**Screening films that contain tellurium by surface energy**

The target was a surface energy of 0.219 J/m², within 0.010 J/m², among 14 films that contain tellurium. Calculations used PBE in Quantum ESPRESSO, one candidate at a time.

The mean nearest-neighbour distance of each candidate was known from earlier calculations and is listed below.

| candidate | crystal structure | film | mean nearest-neighbour distance (Å) |
|---|---|---|---|
| PdTe2(10-10) | CdI2 type | 17.6 Å | 2.695 |
| CoTe(11-20) | NiAs type | 5.9 Å | 2.500 |
| SnTe(001) | rock salt | 16.0 Å | 3.067 |
| CuTe2Br(010) | P2_1/c | 9.6 Å | 2.506 |
| Pd2TeSe(11-20) | P-6m2 | 6.1 Å | 2.608 |
| Hg5Te3Se2(100) | C2 | 20.5 Å | 2.692 |
| Cd3TeSeS(010) | Imm2 | 8.9 Å | 2.616 |
| ReTeS(001) | F-43m | 5.1 Å | 2.467 |
| ZnCdTe2(11-20) | R3m | 6.8 Å | 2.689 |
| InTe(001) | rock salt | 9.4 Å | 3.116 |
| Zn4CdTe5(100) | I-4m2 | 8.9 Å | 2.655 |
| Bi2TeO2(101) | I4/mmm | 3.8 Å | 2.339 |
| HgTe(10-10) | P3_121 | 14.9 Å | 2.749 |
| Cd5Te3Se2(010) | Cm | 4.6 Å | 2.671 |

Among films that contain tellurium, a larger mean nearest-neighbour distance had mostly gone with a lower surface energy in earlier results. The search used this as a guide, within films that contain tellurium only.

For Cd5Te3Se2(010), the first candidate, the result was 0.173 J/m². Too low. A smaller mean nearest-neighbour distance was sought, and Pd2TeSe(11-20), at 2.608 Å, gave 0.450 J/m². From the last two points, a straight line gave about 2.661 Å for the mean nearest-neighbour distance at the target. Zn4CdTe5(100), with 2.655 Å, was nearest among those left and gave 0.220 J/m². With this result inside the tolerance, the crystal was identified and no further candidates were examined. The search used three runs.